At what share of In replaced by Al does the maximum zone-centre vibration frequency of InAs (zinc blende) equal 363 cm⁻¹ to within 3 cm⁻¹? This is determined by PBEsol calculations in GPAW. Calculations are available only at the following settings: 25, 50, 75 and 100 %.

Run 1: at 100 %, result 383 cm⁻¹. With 50 %, the next run gives 347 cm⁻¹. This setting was chosen because the first run, made at the outermost available setting, gave a value above the target, which leaves settings on one side only. A straight line through the two most recent runs puts the target at roughly 72 %. The next run uses 75 %, the closest possible setting, and yields 361 cm⁻¹. With this result the target of 363 cm⁻¹ is reached within the tolerance, and the search stops.